## Target volume per atom: a search among crystals of space group C2/m

Which of these 17 crystals of space group C2/m has a volume per atom of 16.3 Å³, to within 0.3 Å³? We find out by calculating candidates one after another with PBE+U in VASP 6.6.1.

Here is the known mean atomic mass for every candidate.

| candidate | mean atomic mass (u) |
|---|---|
| K2Ti6V2O17 | 27.38 |
| Rb2Ta4Fe2O13 | 57.83 |
| Na3Fe2SbO6 | 33.20 |
| Cr2NiCu3O6 | 37.44 |
| Gd2Re2Br2O7 | 73.75 |
| Cr5Tl7O12 | 78.44 |
| Li4TiCr3O8 | 22.48 |
| NaMn4O8 | 28.52 |
| Fe2Ge2O7 | 33.54 |
| Ca2Co3O5 | 33.70 |
| Mn3FeSn2O8 | 41.86 |
| YV4Mn3O12 | 32.47 |
| Cs2NaFe3F12 | 38.02 |
| Li3Mn4NiO8 | 26.70 |
| Li2GdZn9 | 63.30 |
| Ti2MnAgF11 | 31.17 |
| EuAlBrO2 | 58.17 |

Among crystals of space group C2/m, those with a higher mean atomic mass mostly have a larger volume per atom as well, judging by earlier results. That shapes which candidate we try.

The first candidate is Li2GdZn9, and its volume per atom comes out at 15.9 Å³.

Below target, so on to Gd2Re2Br2O7, where the mean atomic mass is higher (73.75 u). It gives 14.6 Å³.

That went the wrong way. Gd2Re2Br2O7 does not follow the rule of thumb, which tells us mean atomic mass is not all that counts. On with the search. Since the value is too low, we try Cr5Tl7O12, which has a higher mean atomic mass of 78.44 u. Result: 16.2 Å³.

The search is done, since this crystal is the match. Total: three runs.